Here is our question. Which of 11 crystals of space group Imm2 has a maximum zone-centre phonon frequency without LO shift of 593.42 cm⁻¹, within 20.00 cm⁻¹? We calculate the maximum zone-centre phonon frequency without LO shift for one candidate at a time, using PET-OMAD-S in UPET 0.3.1.

Here are the candidates with their mean atomic mass. These values are known in advance.

| candidate | mean atomic mass (u) |
|---|---|
| Si2GeSnC2 | 45.3 |
| ZrTiNbN3 | 45.7 |
| Hf2Ta2NbC5 | 87.2 |
| TiTa2NbAl8 | 59.9 |
| AlIn2Sb2P | 88.5 |
| GeSb2Te2S2 | 90.8 |
| Si4Ge5Sn | 59.4 |
| Hg5TeSe4 | 144.6 |
| B3SbAsP | 43.3 |
| Ta2NbSi2C5 | 57.1 |
| Sc2GeTe2S2 | 68.8 |

For crystals of space group Imm2, a higher mean atomic mass mostly goes with a lower maximum zone-centre phonon frequency without LO shift. Earlier results show this. It helps us pick the next candidate.

1. Our first choice is B3SbAsP. For it we obtain 711.05 cm⁻¹.
2. This result is too high. So we pick a crystal with a higher mean atomic mass. We choose TiTa2NbAl8, whose mean atomic mass is 59.9 u. It gives 354.24 cm⁻¹.
3. By a straight line through the last two points, the target lies near 48.8 u in mean atomic mass. ZrTiNbN3 (45.7 u) is nearest and gives 583.30 cm⁻¹.

So this crystal matches the target of 593.42 cm⁻¹. We can stop the search now.